Let us find, among 13 crystals that contain nitrogen, one whose cohesive energy is 2.152 eV/atom within 0.060 eV/atom. We calculate the candidates one by one with Hartree-Fock in VASP. Before these calculations, the crystal structures had been relaxed with r2SCAN.

Each candidate's mean atomic mass is known in advance and listed here.

```
candidate        mean atomic mass (u)
CdCN2 (R-3m)                    38.11
CN (Pnnm)                       13.01
NaPN2 (I-42d)                   20.49
Ba2SiGeN4 (I-4)                 53.93
AlN (R3m)                       20.49
GaAlN2 (P3m1)                   31.18
AlN (rock salt)                 20.49
InAlN2 (P-4m2)                  42.45
GaAlN2 (Pmc2_1)                 31.18
SiN (Pnnm)                      21.05
AuCSN (R3m)                     63.76
SiCN2 (Pmn2_1)                  17.03
ZnCN2 (R-3m)                    26.35
```

Among crystals that contain nitrogen, a higher mean atomic mass has mostly gone with a lower cohesive energy in earlier results, which tells us where to look.

Starting with Ba2SiGeN4, we get 2.599 eV/atom. Since the result exceeds the target, the next candidate has a higher mean atomic mass. This is AuCSN (63.76 u), which gives 2.179 eV/atom. That is close enough. AuCSN gives 2.179 eV/atom, and the target of 2.152 eV/atom is met after two runs.